**Finding the shear strain between [001] and [100] at which MnFe2Ni6Pt3 (Pmm2) has the required mean nearest-neighbour distance**

At which shear strain between [001] and [100] does the mean nearest-neighbour distance of MnFe2Ni6Pt3 (Pmm2) reach 2.5489 Å, within 0.0030 Å? This is answered with SevenNet-l3i5 calculations in SevenNet. The accessible settings are limited to 0, +1.5, +3 and +4.5 %, and no intermediate values can be run.

A first run at 0 % yields 2.5614 Å.

With the first run at the end of the available range and its result too high, all remaining candidates lie on one side. +1.5 % is tried next and gives 2.5488 Å.

This is within the tolerance of the target, and the search ends.

Between the runs, interpolation puts the point of exactly 2.5489 Å at about +1.49 %.